This study addressed the pressure required for a c-axis Drude plasma energy of 4.807 eV in Be (hcp), within 0.005 eV. The c-axis Drude plasma energy was calculated with PBEsol using the unnamed plane-wave code. Only the settings 0, 2.5, 5 and 10 GPa were available for the calculations.

The first run, at 0 GPa, gave 4.762 eV.

With the first result too low at an end of the available range, all remaining candidates lay on a single side. 5 GPa was tried next and gave 4.806 eV. This met the target of 4.807 eV within the tolerance, completing the search after two runs.